# Which biaxial strain in the (001) plane gives Fe2Co3Ni3 (P-4m2) the wanted density

Runs with PBEsol in VASP are used to locate the biaxial strain in the (001) plane at which the density of Fe2Co3Ni3 (P-4m2) equals 9.26 g/cm³, within 0.01 g/cm³. Settings that can be run are limited to -2.4, -1.6, -0.8 and 0 %.

Starting at 0 %, the result is 9.14 g/cm³. The value is too low. Stretching a crystal usually lowers its density, so the search moves to −0.8 %, which gives 9.20 g/cm³.

A linear estimate gives about −1.60 %. Run at −1.6 %, nearest possible: 9.26 g/cm³. The target was 9.26 g/cm³, and this result is within tolerance. Done.